For HgCdTe2 (P-4m2), the question is which pressure gives a maximum zone-centre phonon frequency without LO shift of 205 cm⁻¹, within 1 cm⁻¹. Calculations with Stillinger-Weber, run in LAMMPS 22 Jul 2025, are used to answer it. For this question, results exist at 0, 1, 2, 3 and 4 GPa only.

Run one is made at 0 GPa. It gives 194 cm⁻¹. Run one used an extreme setting and fell short of the target. With only one direction left to try, 2 GPa came next and gave 202 cm⁻¹. The last two results, joined by a straight line, reach the target at about 2.8 GPa. Taking the nearest available setting, 3 GPa, gives 205 cm⁻¹. This is within the tolerance, so the search ends here.